The task is to find, among 12 crystals of space group P4/mmm that contain carbon, a crystal with a density of 7.537 g/cm³ within 0.200 g/cm³. We calculate one candidate after another with LDA, using VASP 6.6.1. Each candidate comes with a known mean atomic mass, listed in the table below.

| candidate | mean atomic mass (u) |
|---|---|
| LaB4C2 | 29 |
| CoNiC2 | 35 |
| HfTiCN | 63 |
| TaNbCN | 75 |
| Ti2Fe4SnC | 56 |
| TiTaC2 | 63 |
| TiNbC2 | 41 |
| ZnCo6GeC2 | 52 |
| NbVC2 | 42 |
| VMoC2 | 43 |
| TiVC2 | 31 |
| TaVCN | 64 |

For crystals of space group P4/mmm that contain carbon, earlier results link a higher mean atomic mass to a higher density in most cases, and this guides the choice. The first candidate is LaB4C2, and its density is 5.370 g/cm³. With the result below the target, we turn to a higher mean atomic mass. The candidate NbVC2 has a mean atomic mass of 42 u and gives 7.070 g/cm³. The last two results suggest, by a straight line, a mean atomic mass of about 46 u for the target. Among the candidates left, VMoC2 (43 u) is nearest, and its result is 7.564 g/cm³. The result falls within the tolerance, so this is the crystal the search is after.